**Screening crystals of space group R3m by elastic constant C44**

Which of these 9 crystals of space group R3m has an elastic constant C44 of 36 GPa, within 1 GPa? We find out by calculating one candidate after another with MACE-MPA-0+D3(BJ) in MACE 0.3.16. The table lists the mean nearest-neighbour distance of every candidate, taken from earlier calculations.

| candidate | mean nearest-neighbour distance (Å) |
|---|---|
| Al2SeS | 2.3820 |
| Ga2AsP | 2.3825 |
| Al2AsP | 2.3811 |
| Bi2Sb2Te5Se | 3.0407 |
| In2AsP | 2.5798 |
| Si4SnC5 | 1.9038 |
| ScZnAlO4 | 1.9690 |
| Ga5AsP4 | 2.3667 |
| MgZnSe2 | 2.4938 |

In earlier results for crystals of space group R3m, mean nearest-neighbour distance and elastic constant C44 mostly move in opposite directions: a larger mean nearest-neighbour distance, a lower elastic constant C44. That tells us where to look. Starting with MgZnSe2, we get an elastic constant C44 of 17 GPa. Too low. So next a crystal with a smaller mean nearest-neighbour distance: Ga5AsP4, whose mean nearest-neighbour distance is 2.3667 Å. It gives 36 GPa. That settles it. This crystal is the one looked for.